I searched for the share of As replaced by Sb at which the lattice parameter c of Al2GaAs2P (Cm) comes to 5.9239 Å, with a tolerance of 0.0200 Å, running r2SCAN in the unnamed code. Runs are only possible at 0, 25, 50, 75 and 100 %, so I'll stick to those.

My first run was at 25 %, which gives 5.6788 Å.

That is too low, and one run doesn't tell me which way to go, so I made a second run at 75 %. It gives 5.8364 Å.

The change was in the right direction, just too small, so the next run was at 100 %, which gives 5.9197 Å.

That falls inside the tolerance, and the search took three runs in total.